# Searching crystals of space group Cm that contain sulfur for a wanted volume per atom

The goal here is to find, among 9 crystals of space group Cm that contain sulfur, one with a volume per atom of 20.999 Å³, within 0.200 Å³. Candidates were calculated one after another with r2SCAN in VASP. The mean atomic mass of every candidate is already known and is listed below.

```
candidate        mean atomic mass (u)
Cu4Hg2GePbSe2S6                  80.3
Zn3Cd2SeS4                       62.8
MgZnS2                           38.5
Mg2Ge2Te3Se2S                    76.7
Zn2SeS                           60.4
ZnCdHgS3                         79.1
GaCuHg2Se3S                     100.4
GeBi2Te2S2                      115.7
Na4Se5S                          51.9
```

The choice is guided by earlier results for crystals of space group Cm that contain sulfur. In these, crystals with a higher mean atomic mass mostly also have a larger volume per atom. A first calculation for Cu4Hg2GePbSe2S6 yields a volume per atom of 21.852 Å³. The result lies above the target. We therefore moved to a lower mean atomic mass and tried Mg2Ge2Te3Se2S (76.7 u), which gives 26.262 Å³. With Mg2Ge2Te3Se2S the value went the wrong way, contrary to the rule of thumb. Clearly the mean atomic mass does not decide everything, and the search goes on. Since the value is too high, the next candidate should have a lower mean atomic mass. That is MgZnS2, at 38.5 u, and it yields 21.052 Å³. This crystal is the one we were looking for, so the search stops here.